## Finding the strain along [1-100] under uniaxial stress that gives La2O3 (P-3m1) a chosen uniaxial stress

At which strain along [1-100] under uniaxial stress does the uniaxial stress of La2O3 (P-3m1) reach -1.3 GPa, within 0.1 GPa? Calculations with HSE06 in the unnamed code answer the question. Calculations are available only at -1.5, -0.75, +0.75 and +1.5 %.

The calculation at +0.75 %, the first in the series, gives 0.6 GPa.

So far the value is too high. It is known that more stretching needs more tensile stress, and this points to -1.5 % as the next setting. The calculation there gives -1.3 GPa. This meets the target of -1.3 GPa within the tolerance, which ends the search.